Search for the strain along [111] under uniaxial stress at which ZnTe (zinc blende) reaches a target band gap

The band gap of ZnTe (zinc blende) is to reach 1.03 eV, within 0.01 eV, by choice of the strain along [111] under uniaxial stress. Runs use vdW-DF-C09 in SIESTA 5.4.2. No settings other than 0, +1, +2 and +3 % are available for runs.

The first run, at 0 %, gives 1.21 eV.

Run one, at the limit of the range, gave too high a value, which leaves the settings on one side. Of these, +2 % is next and yields 1.09 eV.

A linear estimate through the last two results gives about +3.0 %. Nearest available is +3 %: 1.03 eV.

The result is within the tolerance, and the search stops.